Picking one crystal from crystals of space group I4mm by its formation energy

This search goes through 10 crystals of space group I4mm, one at a time, until one shows a formation energy of -1.2372 eV/atom within 0.0500 eV/atom. Method: rev-vdW-DF2 in VASP 6.6.1. Volume per atom of each candidate, from earlier calculations:

| candidate | volume per atom (Å³) |
|---|---|
| MnAsO3 | 11.85 |
| InAuSi | 19.95 |
| ZnGe2SnO4 | 14.90 |
| MgGe3O4 | 14.52 |
| CuPb3O4 | 19.19 |
| ZnPb4Se4S | 27.17 |
| ZnCu2SnO4 | 14.55 |
| MgPb3O4 | 19.48 |
| TiZnPbO4 | 13.45 |
| MgSn3O4 | 17.53 |

Among crystals of space group I4mm, a larger volume per atom has mostly gone with a higher formation energy in earlier results, so that guides which candidate to try.

ZnPb4Se4S is calculated first and gives -0.5119 eV/atom. That is too high, so the next candidate should have a smaller volume per atom: InAuSi, with 19.95 Å³, which gives 0.1898 eV/atom. Contrary to the rule of thumb, InAuSi moved away from the target, so the volume per atom is not all that matters. The search continues. Since the value is too high, MnAsO3 is tried next for its smaller volume per atom of 11.85 Å³. It gives -1.2253 eV/atom. The search ends here, with this crystal as the answer.